We want a minimum direct gap of 3.505 eV for YTaO4 (I-4m2), within 0.009 eV. The setting to change is the biaxial strain in the (001) plane. All runs are r2SCAN calculations in GPAW 26.7.0. We can only run the calculation at 0, +0.8, +1.6 and +2.4 %. No other settings are available.

Our first calculation is at +1.6 %. It yields 3.454 eV. The result is too low, and one run cannot tell us which way to move. At 0 % we get 3.571 eV.

We draw a straight line through the last two results. It meets the target near +0.90 %. We run at +0.8 %, the closest setting, and get 3.511 eV. This is close enough to 3.505 eV. The search ends after three runs.